At which share of Pb replaced by Al does the density of Pb (fcc) come to 4.6 g/cm³, within 0.6 g/cm³? The following runs with PET-OMAD-S in UPET 0.3.1 settle this. The workflow can run calculations only at 0, 25, 50, 75 and 100 %.

A first run at 75 % yields 5.9 g/cm³.

The value is too high. With only one run we cannot tell the direction, so we try 100 % next and get 2.8 g/cm³. The search ends without a setting inside the tolerance. The target of 4.6 g/cm³ falls between the results of 75 % and 100 %, two neighbouring settings, but neither lands close enough. The better of them is 75 %, at 5.9 g/cm³. Linear interpolation between the two results gives about 85 % for the target.